At which biaxial strain in the (001) plane does the volume per atom of SrO (rock salt) reach 17.50 Å³, within 0.05 Å³? Calculations with rigid-ion Morse in LAMMPS answer this. The data set covers -1.6, -0.8, 0, +0.8 and +1.6 % and no other settings.

We start at 0 %. This gives 17.03 Å³.
The value so far is too low. Since stretching a crystal usually gives it more volume, the next run uses +0.8 %. It gives 17.26 Å³.
The last two runs give a linear estimate of about +1.63 %. The next run is at +1.6 %, the nearest available setting. It gives 17.49 Å³.
The target is met within the tolerance. The search ends after three runs.

Each run described above appears in the table below, in order.

| strain (%) | volume per atom (Å³) |
|---|---|
| 0 | 17.03 |
| 0.8 | 17.26 |
| 1.6 | 17.49 |